At which strain along [100] under uniaxial stress does the band gap of GeSe2 (I-42d) come to 2.106 eV? We accept results within 0.006 eV. The calculations use HSE06 in PySCF. Before these calculations, the structures had been relaxed with a different method, PBEsol. The runs are limited to -2.4, -1.6, -0.8 and 0 %.

At 0 %, the first run gives 2.183 eV. The search started at one end of the range, and the result was too high. That leaves only the settings on one side. I chose -0.8 % for the next run. The result was 2.142 eV. A straight line through the last two runs reaches the target at about -1.50 %. The nearest setting we can use is -1.6 %. It gives 2.104 eV. This result is within the tolerance. The search took three runs in total.